Here the mean nearest-neighbour distance of Ga3NO3 (P6_3/m) should come out at 1.859 Å, within 0.001 Å. The unknown is the biaxial strain in the (10-10) plane. We search for it with PBEsol runs in VASP 6.6.1. The available settings are -2.4, -1.2, 0, +1.2 and +2.4 %. No others can be run.

At 0 %, the starting point, the value is 1.854 Å.
So far the value is too low. Since stretching a crystal usually moves its atoms apart, the search moves to +2.4 %. The result is 1.863 Å.
A straight line through the last two runs reaches the target at about +1.3 %. The nearest setting available is +1.2 %. It gives 1.859 Å.
That is close enough to 1.859 Å. The search stops after three runs.